**Selecting a crystal from crystals of space group I-4m2 by its band gap**

The task is to identify, among 11 crystals of space group I-4m2, a crystal whose band gap equals 0.603 eV within 0.100 eV. Calculations are performed with LDA in GPAW for one candidate at a time. The structures used here were not relaxed in the present calculations but had previously been relaxed with PBEsol.

For every candidate the mean atomic mass is known in advance, and it is given in the table below.

\begin{tabular}{lr}
\hline
candidate & mean atomic mass (u) \\
\hline
Mg3Te2S & 60 \\
Si3GeSn2 & 66 \\
Hf2SiSnO8 & 53 \\
BaCaCu4O4 & 50 \\
Al2Ga5InN8 & 39 \\
NbInSiGeO8 & 36 \\
AlGa2P2N & 40 \\
GeSb2Se4 & 90 \\
Y2MoGeS8 & 50 \\
Hf2SiGeO8 & 49 \\
ScInSe3 & 79 \\
\hline
\end{tabular}

Among crystals of space group I-4m2, a higher mean atomic mass has in earlier results mostly gone together with a smaller band gap. The search uses this to decide which candidate to try. We begin with ScInSe3, and the calculation gives 0.000 eV. Because the last result is too low, we move to Si3GeSn2, whose mean atomic mass of 66 u is lower. The calculation yields 0.215 eV. By a straight line through the last two results, the target lies near a mean atomic mass of 43 u. AlGa2P2N comes closest among the rest (40 u) and gives 0.631 eV. This crystal thus meets the target within the tolerance, which concludes the search after three runs.